Among 14 crystals that contain iron, one with a net spin moment per atom of 1.715 μB, within 0.080 μB, is to be found. Candidates are calculated one at a time with r2SCAN in the unnamed code. Prior to these calculations, all structures had been relaxed with PBEsol.

Earlier calculations give the following values of density of states near the Fermi level for the candidates.

```
candidate           DOS within 0.2 eV of the Fermi level (states/eV per atom)
FeHgPb2O4 (P4/mmm)                                                       0.11
Fe2Co (Fmmm)                                                             0.42
FeSb2 (I4/mcm)                                                           0.48
FeCo3 (P-6m2)                                                            0.89
MnFe2 (P-3m1)                                                            0.82
Ba2MnFeO6 (P4/mmm)                                                       0.10
Fe3CoNi3 (Imm2)                                                          0.75
Sr2TiFeO6 (P4/mmm)                                                       0.09
MnFeP2 (Pmn2_1)                                                          0.61
Sr2AlFeO6 (P4/mmm)                                                       0.24
Fe3Pt (Cu3Au type)                                                       0.95
EuFe2As2 (I4/mmm)                                                        0.87
Cr3FeAs4 (P2/m)                                                          0.44
FeNi3Pd3Pt (P-4m2)                                                       0.78
```

The choice was guided by earlier results for crystals that contain iron: where the density of states near the Fermi level is higher, the net spin moment per atom is mostly larger as well.

The first candidate is Ba2MnFeO6, with a net spin moment per atom of 0.700 μB.

Since the last value falls short of the target, a candidate with a higher density of states near the Fermi level is chosen. FeSb2 (0.48 states/eV per atom) gives 0.805 μB.

The result is too low, so a crystal with a higher density of states near the Fermi level is taken next: EuFe2As2, with 0.87 states/eV per atom. It gives 2.160 μB.

A straight line through the last two points meets the target at a density of states near the Fermi level of about 0.74 states/eV per atom. Fe3CoNi3 is taken as nearest, at 0.75 states/eV per atom, and gives 1.733 μB.

The target of 1.715 μB is met by this crystal. The search is complete after four runs.